At what pressure does the lattice parameter a of Ga2InAsP2 (P3m1) come to 3.954 Å, within a tolerance of 0.005 Å? Calculations with PBEsol in Quantum ESPRESSO 7.5 are used to find out. For this question the available runs cover 0, 2, 4 and 6 GPa only.

At 0 GPa, the starting point, the calculation yields 3.988 Å.

Given that pressure usually shortens the lattice parameters, a result that is too high calls for a move toward 4 GPa. The run there gives 3.918 Å.

A linear estimate from the last two results puts the target near 1.9 GPa, so the next run is at 2 GPa, the closest setting available, and gives 3.952 Å.

The value is close enough to the target of 3.954 Å, which ends the search after three runs.